This workflow looks for the biaxial strain in the (001) plane that brings the mean nearest-neighbour distance of Si4Ge5Sn (Imm2) to 2.4337 Å, with a tolerance of 0.0020 Å. The calculations use PBEsol in VASP. Runs are available only at the following settings: -2, -1, 0, +1 and +2 %.

The starting point is 0 %, and the result there is 2.4146 Å.

Because stretching a crystal usually moves its atoms apart, and the value so far is too low, the workflow moves to +1 %. This run gives 2.4238 Å.

A linear estimate from the last two results places the target near +2.1 %. The next run is therefore at +2 %, the closest setting available, and it gives 2.4336 Å.

This value matches 2.4337 Å within the tolerance, which ends the search.